Using tblite 0.8.0 with GFN1-xTB, we search for the biaxial strain in the (0001) plane giving Ge3Sn2 (R-3m) a volume per atom of 27.08 Å³, within 0.05 Å³. Runs can only be done at -1.6, -0.8, 0, +0.8 and +1.6 %.

The first run, at 0 %, gives 27.54 Å³.

Next comes -1.6 %, chosen because stretching a crystal usually gives it more volume and the value so far is too high. This run gives 27.07 Å³.

Since this falls within the tolerance, no further run is needed.

For exactly 27.08 Å³, interpolation between runs suggests about -1.566 %.